The aim is to find the biaxial strain in the (001) plane that brings the density of CoNi2Si6 (Immm) to 5.066 g/cm³, to within 0.005 g/cm³. Each run is a calculation with PBEsol in the unnamed code. Calculations are available only at -1.5, -1, -0.5 and 0 %.

The search begins at -1.5 %, which gives 5.102 g/cm³. So far the value is too high. It is known that stretching a crystal usually lowers its density, and this points to -1 % as the next setting. The calculation there gives 5.069 g/cm³. Since the value is now within the tolerance, no further runs are needed. The search took two runs in all.